**Selecting from crystals of four elements by density**

Using PBE in VASP, we calculate the density of 9 crystals of four elements one at a time until we find one that reaches 6.6 g/cm³ within 0.1 g/cm³.

We already know the mean atomic mass of all the candidates, and it is given in the following table.

```
candidate,structure,mean atomic mass (u)
Ga6AsP4N,P1,52.6
HfTi2MoO8,P422,41.5
Zr2Si6Ge3C5,P3m1,39.3
BaLaGaO4,I4mm,58.6
TiAlNiRh,P4mm,59.1
Cr4AlCuS8,F-43m,39.6
ZrSi4GeN8,R3m,27.7
Al4Ga4P7N,Cm,38.6
CoPtMo2Si8,P2/m,55.9
```

For crystals of four elements, earlier results suggest that the mean atomic mass and the density tend to rise together: a higher mean atomic mass mostly comes with a higher density. This helps us choose among the candidates. For the first candidate, CoPtMo2Si8, the density comes to 6.1 g/cm³. Since the value is too low, the search turns to a higher mean atomic mass, choosing TiAlNiRh (59.1 u). It gives 7.2 g/cm³. A straight line through the last two results puts the target at a mean atomic mass of about 57.4 u. Of the crystals left, BaLaGaO4 comes nearest, with 58.6 u, and it gives 6.6 g/cm³. This crystal thus meets the target of 6.6 g/cm³ within the tolerance, and the search is complete after three runs.